Calculations with HSE06 in the unnamed code, one candidate at a time, are used to find which of 15 crystals that contain indium has a band gap of 0.8 eV, within 0.1 eV. These calculations start from structures that had already been relaxed with r2SCAN.

The table below lists the candidates with their mean atomic mass, which is already known.

```
candidate,mean atomic mass (u)
AlGa3In2P6 (Cm),54.3
InCu6Sn (Fm-3m),76.9
In4SbAs2P (R3m),95.2
ZnAlInO4 (Imma),38.7
InAgHg2Te4 (I-42m),141.8
In3NiCu (P3m1),93.3
InAu6Sb (Pmm2),177.3
Al2InB3SbAs5 (Cm),58.1
AlInAsP (R3m),61.9
Al2In3N5 (I-4m2),46.8
InAg2Au (P4/mmm),131.9
ScIn2Cu3O6 (C2/m),46.8
Ga2InAs2P (P3m1),72.5
In5SbAsP3 (R3m),86.4
LuAl2InO6 (P4/mmm),44.0
```

For crystals that contain indium, earlier results suggest that the band gap tends to be smaller when the mean atomic mass is higher. We let this guide the search.

Starting with Al2In3N5, we find a band gap of 1.5 eV.

This is too high, so we turn to a crystal with a higher mean atomic mass: Ga2InAs2P, with 72.5 u. It gives 0.8 eV.

Since this crystal meets the target, the search is finished after two runs.